We want the share of Ga replaced by Al at which the lattice parameter a of Ga2AsP (P2_1/m) reaches 6.8082 Å, within 0.0020 Å. r2SCAN calculations in the unnamed code answer this. We can run the calculation only at 0, 25, 62.5, 75 and 100 %.

Run one uses 75 % and yields 6.8257 Å.

The result lies too high. A single run cannot show the trend. We test 100 % and get 6.8334 Å.

The linear estimate from the last two runs is about 18 %. The nearest setting we can use is 25 %. The result is 6.8091 Å.

This lies within the tolerance of the target, so the search ends.

Each run from the steps above has one row in the table. The rows follow the order of the runs.

| share replaced (%) | a (Å) |
|---|---|
| 75 | 6.8257 |
| 100 | 6.8334 |
| 25 | 6.8091 |